We look for a crystal with a density of 8.567 g/cm³, give or take 0.200 g/cm³, among 12 crystals that contain cobalt. The density is computed for one candidate after another, with PBEsol in VASP. For every candidate, the mean atomic mass is known in advance. Here they are:

| candidate | mean atomic mass (u) |
|---|---|
| AlCo3 (Cu3Au type) | 50.95 |
| CoCuAg2 (P4mm) | 84.55 |
| HfCoWSi2 (I-4m2) | 95.49 |
| FeCoB2 (Amm2) | 34.10 |
| CoNi4 (C2/m) | 58.74 |
| CoPtRu6Si8 (Pm) | 67.82 |
| TiCoRhRu (Pmmm) | 77.69 |
| CoMo7 (Cmmm) | 91.32 |
| Mn2Co2N (Cmmm) | 48.35 |
| Co3NiSi8 (R-3m) | 38.35 |
| Li4Co4As3P (Amm2) | 43.27 |
| MnFeCo (Cmmm) | 56.57 |

For crystals that contain cobalt, earlier calculations suggest that the mean atomic mass and the density tend to rise together: a higher mean atomic mass mostly means a higher density. That guides which candidate to try.

The first candidate is CoMo7, and its density comes out as 10.245 g/cm³. Being too high, this points towards a lower mean atomic mass. The candidate CoPtRu6Si8, with a mean atomic mass of 67.82 u, gives 8.513 g/cm³. That fits the target of 8.567 g/cm³, so this crystal is the answer.